# Finding the biaxial strain in the (001) plane that gives GeSnO4 (Cmmm) a chosen band gap

At which biaxial strain in the (001) plane does the band gap of GeSnO4 (Cmmm) reach 0.978 eV, within 0.007 eV? Calculations with PBEsol in VASP 6.6.1 answer this. Only the settings -0.5, 0, +0.5 and +1 % are available for runs.

Starting at +1 %, the calculation gives 0.832 eV. The first run used a setting at one end of the available range, and its result was too low. Only settings on one side of it remain, so the next run uses 0 %, which gives 0.929 eV. The last two results, joined by a straight line, reach the target at about -0.51 %. A run at -0.5 %, the nearest setting, gives 0.981 eV. This is close enough to the target to fall within the tolerance, and the search finishes with three runs.